**Picking a candidate from crystals of space group R3m with a given maximum zone-centre phonon frequency without LO shift**

The question is which of 12 crystals of space group R3m has a maximum zone-centre phonon frequency without LO shift of 591.26 cm⁻¹, within 20.00 cm⁻¹. The maximum zone-centre phonon frequency without LO shift is calculated with PET-MAD-S 1.6 in UPET, one candidate at a time.

From earlier calculations we already know the bulk modulus of each candidate:

```
candidate   bulk modulus (GPa)
AlGaIn2Sb4                  45
AlGa5InSb7                  47
Ga4CdSb4Se                  48
NbAuGeC                    123
Tl3SbTe3                    16
Zn4CdSe2S3                  65
Zn5Te4Se                    49
Zr3HfCN3                   205
GaB4As2N3                  188
Al2Ga2InP5                  76
Au4PbP10                    78
ZrHf2AsC                   123
```

What helps in picking candidates is that, for crystals of space group R3m, earlier results mostly pair a higher bulk modulus with a higher maximum zone-centre phonon frequency without LO shift. I started with GaB4As2N3, which gives 1127.64 cm⁻¹. To bring the value down, the next candidate needs a lower bulk modulus. That is Zn4CdSe2S3, with 65 GPa, which gives 333.19 cm⁻¹. That is too low, so the next candidate should have a higher bulk modulus: NbAuGeC, with 123 GPa. It gives 604.54 cm⁻¹. So this crystal is the one, found after three runs.